For CaF2 (fluorite), the goal is a minimum optical phonon frequency of 266 cm⁻¹ within 1 cm⁻¹, and WC calculations in SIESTA 5.4.2 are used to find the biaxial strain in the (001) plane that achieves it. Because the runs could be performed only at -1, 0, +1 and +2 %, the search for the wanted value is restricted to these settings.

Starting at +1 %, the calculation returns 251 cm⁻¹. Since the value is too low and one point gives no direction, we try −1 % next, which yields 266 cm⁻¹. The value is therefore acceptable, and the search concludes after two runs in total.